## Search among crystals that contain oxygen for a target maximum zone-centre phonon frequency without LO shift

To find which of 9 crystals that contain oxygen reaches a maximum zone-centre phonon frequency without LO shift of 653 cm⁻¹ within 20 cm⁻¹, we ran r2SCAN calculations in the unnamed code, one candidate at a time. For each candidate, the mean atomic mass was known beforehand:

| candidate | mean atomic mass (u) |
|---|---|
| ZnSiO3 (C2/m) | 28.3 |
| AlGaCO (R3m) | 31.2 |
| Ni3TeO6 (R3) | 40.0 |
| BaTiO3 (R3m) | 46.6 |
| NbAsO4 (P-1) | 38.6 |
| KLaZrTiO6 (P2/m) | 41.3 |
| NaBiO2 (C2/c) | 66.0 |
| MgGeO3 (Cmcm) | 29.0 |
| GaInCdO4 (Imma) | 51.6 |

We used a trend from earlier results for crystals that contain oxygen: those with a higher mean atomic mass mostly have a lower maximum zone-centre phonon frequency without LO shift.

1. The search began with KLaZrTiO6. Its maximum zone-centre phonon frequency without LO shift was 804 cm⁻¹.
2. Since the result was too high, we chose GaInCdO4, with a higher mean atomic mass (51.6 u). Its result was 650 cm⁻¹.

This crystal met 653 cm⁻¹, which ended the search after two runs.